Among 14 crystals of space group Cm, one with a volume per atom of 11.266 Å³, within 0.800 Å³, was sought by calculating candidates in sequence with the unnamed code and PBE.

The mean atomic mass of each candidate is already known and is listed below.

<table>
<tr><th>candidate</th><th>mean atomic mass (u)</th></tr>
<tr><td>Cd3TeSeS</td><td>95.98</td></tr>
<tr><td>Si3Ge3Sn2</td><td>67.45</td></tr>
<tr><td>Tl3AsSe2S</td><td>125.44</td></tr>
<tr><td>LuZrAu2Pt2</td><td>175.05</td></tr>
<tr><td>AlGa2InSb3As</td><td>90.18</td></tr>
<tr><td>TaBi2PO8</td><td>63.16</td></tr>
<tr><td>Mn2PBr</td><td>55.19</td></tr>
<tr><td>La2TaPO8</td><td>51.48</td></tr>
<tr><td>TiNb5C3N3</td><td>49.20</td></tr>
<tr><td>GaIn5N6</td><td>60.66</td></tr>
<tr><td>Pd5Pt3Si8</td><td>83.88</td></tr>
<tr><td>Ga2SiGeO7</td><td>32.01</td></tr>
<tr><td>Al2W3MoN6</td><td>65.46</td></tr>
<tr><td>Fe4Ni3PdB8</td><td>37.02</td></tr>
</table>

Earlier results for crystals of space group Cm show that those with a higher mean atomic mass mostly have a larger volume per atom, and I used this to guide the choice.

I began with AlGa2InSb3As, which gave 30.014 Å³. To bring the value down, I chose Ga2SiGeO7, whose mean atomic mass is lower at 32.01 u. Its result was 11.473 Å³. That places the crystal within the tolerance, and the search among the candidates ended there.